**Which share of In replaced by Al brings In6As5P (Cm) to the wanted density?**

The task is to find the share of In replaced by Al that brings the density of In6As5P (Cm) to 3.8 g/cm³, within 0.1 g/cm³. Calculations with PBE in Quantum ESPRESSO 7.5 answer it. We restrict the search to 0, 33.3, 66.7, 83.3 and 100 %, since the setup allows runs at these settings only.

The first result is 5.2 g/cm³, at 0 %. At the outermost setting the first run gives a value that is too high. The remaining candidates all lie on one side, and the next run, with 66.7 %, gives 4.1 g/cm³.

By a linear estimate, the target lies at about 85 %. The run at 83.3 %, the nearest available setting, gives 3.8 g/cm³. The value is close enough to 3.8 g/cm³, so no further runs follow.